Biaxial strain in the (0001) plane required for a given density in ScTe (NiAs type)

For ScTe (NiAs type), the biaxial strain in the (0001) plane is varied until the density comes to 5.782 g/cm³ within 0.007 g/cm³. Method: PBEsol, program: the unnamed code. No settings other than 0, +1, +2 and +3 % can be run.

A first run at 0 % gives 5.836 g/cm³.

Result so far: too high. It is known that stretching a crystal usually lowers its density. Accordingly, +1 % was run next and gave 5.786 g/cm³. The value is within the tolerance, and the search was stopped here, after two runs.